## Searching for a wanted band gap across crystals that contain zinc

Here we search among 14 crystals that contain zinc for a band gap of 2.3 eV. A result within 0.1 eV counts as a match. We calculate the candidates one after another with PW91 in Quantum ESPRESSO. The atomic positions and cell shapes come from an earlier relaxation with PBE.

The following table gives the mean atomic mass of each candidate. These values are known before the search begins.

```
candidate        structure  mean atomic mass (u)
ZnS            zinc blende                  48.7
ZnHgTeSe              P3m1                 118.1
Zn5Cd5Se8S2             Cm                  79.2
MgZn3O4               Amm2                  35.6
ZnCl2               rutile                  45.4
ZnBeTeSe              P3m1                  70.2
MgZnSi2N4               Pc                  25.2
ZnS                    R3m                  48.7
Mg2Zn3SnSe3S3         P31m                  58.0
CdZnS2                P3m1                  60.5
Sc2Zn2P2C            P-6m2                  42.1
ZnS                 P6_3mc                  48.7
ZnPbTeSe              P3m1                 119.8
ZrZn4Si2GeN8            P1                  37.1
```

Earlier calculations on crystals that contain zinc show a trend that guides our choice: crystals of this kind with a higher mean atomic mass mostly have a smaller band gap.

Our first choice is CdZnS2, and the calculation gives 1.3 eV. Too low, so next comes ZrZn4Si2GeN8 with a lower mean atomic mass of 37.1 u, giving 2.3 eV. This matches the target of 2.3 eV, so this crystal is the one we were looking for. The search took two runs.